## Identification of a crystal with a specified effective electron mass among crystals that contain tin

The following question is considered: which of 9 crystals that contain tin has an effective electron mass of 0.255 mₑ, within 0.007 mₑ? The effective electron mass is obtained with PBEsol in VASP, one candidate after another. The structures used here had previously been relaxed with r2SCAN. For each candidate, the minimum direct gap has already been calculated. The values are given below.

```
candidate             minimum direct gap (eV)
Ba2TiSnO6 (Pmm2)                        2.453
Ba4Sn5PbO15 (P4/mmm)                    1.404
SiGe2SnO8 (Imm2)                        1.843
BaSrHfSnO6 (Pmmm)                       3.530
ZrSnO3 (P4mm)                           2.066
Ge2SnTe2Se (P3m1)                       0.535
Ba4CaSn5O15 (P4/mmm)                    1.482
HfAl2SnO6 (P4/mmm)                      2.168
Sr3Sn2O7 (I4/mmm)                       2.701
```

Among crystals that contain tin, earlier results indicate that the effective electron mass is mostly larger where the minimum direct gap is larger. The candidates are selected with this in mind.

The calculation is first performed for Ba2TiSnO6, yielding an effective electron mass of 0.355 mₑ. This result is too high, so a crystal with a smaller minimum direct gap is taken next: Ba4CaSn5O15, with a minimum direct gap of 1.482 eV. It gives 0.170 mₑ. A linear estimate from the last two results puts the target at a minimum direct gap of about 1.928 eV. The closest remaining candidate is SiGe2SnO8 (1.843 eV), for which 0.258 mₑ is obtained. This crystal meets the target of 0.255 mₑ within the tolerance and is thus the one that was sought. The search required three runs.